## Finding a crystal with a set volume per atom among crystals of space group Pm

This search covers 9 crystals of space group Pm. It looks for a volume per atom of 16.703 Å³, within 0.300 Å³. Each run is a PBE+D3(BJ) calculation in the unnamed code for a single candidate.

Known mean atomic masses of the candidates:

```
candidate     mean atomic mass (u)
NbInSe2S2                     71.6
W4Se7S                       110.0
Mo4Se7S                       80.7
ZnSnO2                        54.0
HfWMo2Se3S5                   79.3
As2SeSBrCl                    62.7
SiGe2SnSe4S4                  61.3
W3MoTe8                      139.0
Al3B5P8                       23.9
```

Guide for the search: earlier results for crystals of space group Pm. In these, the volume per atom is mostly larger where the mean atomic mass is higher. Run 1: Al3B5P8. Result: 14.636 Å³. The value lies below the target. So the next candidate should have a higher mean atomic mass. ZnSnO2 is chosen, at 54.0 u. Its result is 16.513 Å³. The tolerance is met. This crystal is the result of the search.